This search goes through 13 crystals of space group C2/c to find one with a mean nearest-neighbour distance of 2.3869 Å, within 0.0400 Å. The mean nearest-neighbour distance is calculated with PET-MAD-S 1.6 in UPET, one candidate at a time. The following table shows the mean atomic mass of each candidate, known in advance.

```
candidate  mean atomic mass (u)
BiO2                         80
HfTaVC3                      74
YWN3                         63
Sn3TeSe2                    107
Pb3TeSe2                    151
Hf3NbN4                      86
BaN2                         55
Ge3TeSe2                     84
ScAlGaN3                     31
Mg2SeS                       40
BaS2                         67
PtRu2                       132
SiGe2                        58
```

Earlier results for crystals of space group C2/c show that those with a higher mean atomic mass mostly have a larger mean nearest-neighbour distance. We can use this to guide the choice. To start, we calculate BaN2 and obtain 1.6937 Å. That falls short, so the next candidate is Sn3TeSe2, with a higher mean atomic mass of 107 u. Its result is 2.9949 Å. A straight line through the last two results puts the target at a mean atomic mass of about 83 u. Among the crystals left, Ge3TeSe2 comes nearest (84 u), and it gives 2.7831 Å. The value lies above the target. A crystal with a lower mean atomic mass is therefore next: SiGe2, whose mean atomic mass is 58 u. It gives 2.3910 Å. Here we have found the crystal we wanted, after four runs.